The aim is to find the share of As replaced by P at which GaAs (zinc blende) has a bulk modulus of 72.13 GPa, within 0.80 GPa. The runs were made with PBE in VASP. Runs are possible at 0, 25, 50, 75 and 100 %, and not at any setting in between.

The result of the first run, at 0 %, is 61.09 GPa.

A result below the target from the first run, made at an extreme setting, leaves only one side of the range to explore. The search therefore moves to 50 %, where the value is 68.42 GPa.

Following a straight line through the last two runs, the target lies near 75 %. The next run uses 75 %, the nearest setting, and gives 72.33 GPa.

This is within the tolerance of the target, so the search ends after three runs.